The goal is a formation energy of -1.1399 eV/atom, within 0.1000 eV/atom. There are 16 crystals that contain magnesium to choose from, and each is calculated with r2SCAN in GPAW only when needed.

Known in advance is the mean atomic mass of each candidate, as listed here:

| candidate | structure | mean atomic mass (u) |
|---|---|---|
| MgF2 | fluorite | 20.77 |
| Mg2GaCuTe4 | I-42m | 86.53 |
| MgPd | CsCl type | 65.36 |
| MgCd3Cu8 | P-4m2 | 72.49 |
| Lu2MgC2 | P-3m1 | 79.65 |
| Mg4Te3Se | P-4m2 | 69.87 |
| NaMgF3 | Cmcm | 20.86 |
| SrMgZrSnO6 | I-4 | 41.79 |
| Mg3Zn3Se4S2 | Pmn2_1 | 54.09 |
| Mg5Pb | R32 | 54.79 |
| MgFe3O4 | Pm-3m | 31.98 |
| Mg2AuGe | F-43m | 79.55 |
| MgCdB4H16 | Cmm2 | 8.91 |
| Mg3Se2S | P3m1 | 43.82 |
| Mg3ZnO4 | P-6m2 | 25.29 |
| Mg2SiSnO6 | Cm | 29.14 |

The choice is guided by earlier results for crystals that contain magnesium, where a higher formation energy is mostly found together with a higher mean atomic mass.

The search begins with Mg2AuGe, whose formation energy is -0.0525 eV/atom. That is too high, so the next candidate should have a lower mean atomic mass: Mg5Pb, with 54.79 u. It gives -0.0314 eV/atom. Against the rule of thumb, Mg5Pb takes the result further from the target. Clearly mean atomic mass is not the only factor, and the search continues. Since the result is too high, we pick a crystal with a lower mean atomic mass, namely MgFe3O4 (31.98 u), and get -1.5948 eV/atom. Drawing a straight line through the last two results gives a mean atomic mass of about 38.62 u. The closest remaining candidate is SrMgZrSnO6, at 41.79 u, which gives -2.7968 eV/atom. Moving to SrMgZrSnO6 took the value away from the target. Since mean atomic mass does not tell the whole story, the search continues. Since the result is too low, we pick a crystal with a higher mean atomic mass, namely Mg3Zn3Se4S2 (54.09 u), and get -1.2014 eV/atom. That is within the tolerance, so this crystal is the answer, found after five runs.